## Search over share of Ca replaced by Mg for the shear modulus of CaS (rock salt)

CaS (rock salt), shear modulus. Want 42.2 GPa, within 0.6 GPa. Will scan share of Ca replaced by Mg. PBEsol calculations in VASP. We can compute at 0, 25, 50, 75 and 100 % and at no other settings.

Initial setting 75 %. Got 49.4 GPa. Over the target. A second setting is needed, 25 %. Result is 43.3 GPa. Closer, still short. Further to 0 %. Result: 41.9 GPa. Close enough to 42.2 GPa. Search done after three runs.

The runs above, listed in order:

| share replaced (%) | shear modulus (GPa) |
|---|---|
| 75 | 49.4 |
| 25 | 43.3 |
| 0 | 41.9 |